### Finding a crystal with a chosen minimum optical phonon frequency among crystals of space group Pnnm

Which of 12 crystals of space group Pnnm has a minimum optical phonon frequency of 191 cm⁻¹, within 5 cm⁻¹? To answer this, the minimum optical phonon frequency is calculated for one candidate at a time with PBE in CP2K 2026.2. Previous calculations give the mean nearest-neighbour distance for each of the candidates. These values are set out in the table that follows.

```
candidate	mean nearest-neighbour distance (Å)
RuP2	2.29
RuS2	2.30
FeTe2	2.59
IrTe2	2.71
FeP2	2.25
PtAs2	2.49
RuSe2	2.48
RuAs2	2.47
FeSe2	2.38
FeS2	2.24
OsSe2	2.48
RuTe2	2.67
```

Previous work on crystals of space group Pnnm shows that a larger mean nearest-neighbour distance usually goes with a lower minimum optical phonon frequency. Within crystals of space group Pnnm, this serves as a guide when choosing which candidate to calculate.

The first candidate is RuS2, with a minimum optical phonon frequency of 157 cm⁻¹. The result is below the target, which points to a crystal with a smaller mean nearest-neighbour distance. FeS2, whose mean nearest-neighbour distance is 2.24 Å, gives 217 cm⁻¹. Since the result exceeds the target, RuP2 is chosen next for its larger mean nearest-neighbour distance of 2.29 Å. Its value is 189 cm⁻¹. The search therefore ends here, after three runs, with this crystal as the answer.